Runs in CP2K with LDA are used to find the strain along [001] under uniaxial stress at which the volume per atom of Al4SbAs2P (Pm) comes to 23.182 Å³, to within 0.010 Å³. The choice is restricted to 0, +0.8, +1.6 and +2.4 %.

First run at 0 %: the result is 23.089 Å³.

So far the result is too low. It is known that stretching a crystal usually gives it more volume. The search therefore moves to +1.6 %, which gives 23.267 Å³.

Drawing a straight line through the last two results puts the target near +0.84 %. At +0.8 %, the nearest available, the value is 23.179 Å³.

That meets the target of 23.182 Å³ within the tolerance, so no further runs are needed.

All runs described above, in the order they were made:

| strain (%) | volume per atom (Å³) |
|---|---|
| 0 | 23.089 |
| 1.6 | 23.267 |
| 0.8 | 23.179 |